Screening crystals of space group I-43d for a target volume per atom

Among 8 crystals of space group I-43d, the aim is a volume per atom of 11.946 Å³ within 0.200 Å³. Candidates are calculated one after another with LDA in CP2K 2026.2. For each candidate, the table gives the known mean atomic mass.

\begin{tabular}{lr}
\hline
candidate & mean atomic mass (u) \\
\hline
Si3Sb4O12 & 40.17 \\
Zr3N4 & 47.10 \\
Ge3N4 & 39.13 \\
Sn3N4 & 58.88 \\
In4Si3O12 & 38.71 \\
Si3Bi4O12 & 58.53 \\
Si3N4 & 20.04 \\
Ga & 69.72 \\
\hline
\end{tabular}

Since earlier results for crystals of space group I-43d show a larger volume per atom mostly where the mean atomic mass is higher, the candidates are chosen with this in mind.

First comes Si3N4, whose volume per atom comes out as 9.411 Å³.

With the value below the target, In4Si3O12 is tried next for its higher mean atomic mass of 38.71 u. The result is 11.914 Å³.

This is the crystal that was looked for, and the search ends here.